The task is to find the biaxial strain in the (010) plane at which IrRu3 (Pmm2) has a volume per atom of 13.483 Å³, give or take 0.030 Å³. We use PBEsol in Quantum ESPRESSO and try one setting after another. Only -1.5, -0.75, 0, +0.75 and +1.5 % are available as settings for the runs, and any answer must be chosen from among them.

We begin with a first run at −0.75 %, which gives 13.326 Å³.

Since the result so far is too low and since stretching a crystal usually gives it more volume, the sensible next step is 0 %. Running it gives 13.476 Å³.

That result is close enough to the target, 13.483 Å³, and the search ends after two runs.